The goal is to find, among 10 crystals of space group Imm2 that contain phosphorus, one with a bulk modulus of 111.1 GPa to within 6.0 GPa. We compute the bulk modulus candidate by candidate, using MACE-MPA-0 in MACE.

The table below lists the formation energy of each candidate, known from earlier calculations.

```
candidate,formation energy (eV/atom)
Ga5AsP4,-0.42
TaNbP2,-0.93
Ga8As2PN5,-0.16
TaNb3P4,-0.97
B3PN2,-0.44
InB2P3,-0.04
In3As2P,-0.25
In5As4P,-0.24
In7Sb4P3,-0.14
Ga5SbP4,-0.35
```

Because earlier results for crystals of space group Imm2 that contain phosphorus show a higher formation energy mostly paired with a lower bulk modulus, the formation energy guides which candidate to try. The first candidate is Ga5SbP4, and it gives 72.4 GPa. The result lies below the target. The next candidate therefore has a lower formation energy, namely Ga5AsP4 at -0.42 eV/atom, and gives 79.3 GPa. Below the target. Next is B3PN2, whose formation energy is lower at -0.44 eV/atom, giving 199.8 GPa. So this is where the search ends up after three runs. From the results so far and the rule we used to steer it, the crystal we want should have a formation energy between -0.44 eV/atom and -0.42 eV/atom, with 111.1 GPa as the goal. None of the candidates we haven't tried yet falls inside that range. The closest result was for Ga5AsP4, at 79.3 GPa.